Which biaxial strain in the (100) plane gives Mg2Zn2SeS3 (Amm2) a minimum direct gap of 1.857 eV, within 0.020 eV? Calculations with PBE in VASP 6.6.1 will tell us. Our options for the calculation are -2, -1, 0, +1 and +2 %. Any answer has to be one of these.

Starting with 0 %, the result is 2.097 eV.

Too high, then. With a single point there's no telling which direction helps, so we try +1 % and get 1.979 eV.

A straight line through the last two runs hits the target at about +2.0 %. The nearest available setting is +2 %, and there we get 1.850 eV.

Here the result is inside the tolerance, and the search is done after three runs.

To keep track, the table below lists every run in the order we made them.

```
strain (%)  minimum direct gap (eV)
0                             2.097
1                             1.979
2                             1.850
```